# Searching among crystals of space group P3m1 that contain carbon for a given elastic constant C44

The question is which of 10 crystals of space group P3m1 that contain carbon reaches an elastic constant C44 of 114.5 GPa, within 4.0 GPa. We answer it by calculating one candidate after the other with PET-OMat-S in UPET.

Earlier calculations have already provided the volume per atom for all candidates. They are collected in the following table.

```
candidate    volume per atom (Å³)
Ti3Cr3Al2C4                  11.5
VGaSiC                       15.1
VInSnC                       20.2
Ta3NbC2                      14.0
Ge7C                         20.9
VGeSnC                       18.6
Zr2VCN2                      11.2
VGaGeC                       15.5
VGaSnC                       17.3
Ta3NbC2N2                    13.8
```

To choose the next candidate, we use a trend seen in earlier results for crystals of space group P3m1 that contain carbon: where the volume per atom is larger, the elastic constant C44 is mostly lower.

Starting with Ge7C, we obtain 40.5 GPa. The result is below the target. We therefore try VGaGeC, with a smaller volume per atom of 15.5 Å³, and obtain 27.0 GPa. For VGaGeC, the result went the wrong way despite the rule of thumb. Clearly the volume per atom does not decide everything, and the search goes on. Since we are below the target, we choose a crystal with a smaller volume per atom. Zr2VCN2, at 11.2 Å³, gives 159.7 GPa. A linear estimate from the last two results points to a volume per atom of about 12.7 Å³. Of those left, Ta3NbC2N2 is nearest at 13.8 Å³. It gives 33.2 GPa. By a straight-line estimate, we want a volume per atom of about 12.1 Å³. The remaining candidate closest to this is Ti3Cr3Al2C4, at 11.5 Å³, and it gives 112.2 GPa. This is the crystal we were looking for, and the search ends here after five runs.